### Reaching a target density in Ba2SrPbO (P4/mmm) through the biaxial strain in the (001) plane

To find the biaxial strain in the (001) plane at which Ba2SrPbO (P4/mmm) has a density of 5.95 g/cm³ (within 0.01 g/cm³), I ran PBE calculations in VASP 6.6.1. The set of possible settings is fixed: 0, +1.2, +2.4 and +3.6 %.

I started at 0 %, which gives 6.01 g/cm³.

So far the value is too high. The next setting follows from the fact that stretching a crystal usually lowers its density, which points to +1.2 %. Its result is 5.94 g/cm³.

That is within the tolerance, so the search stops here.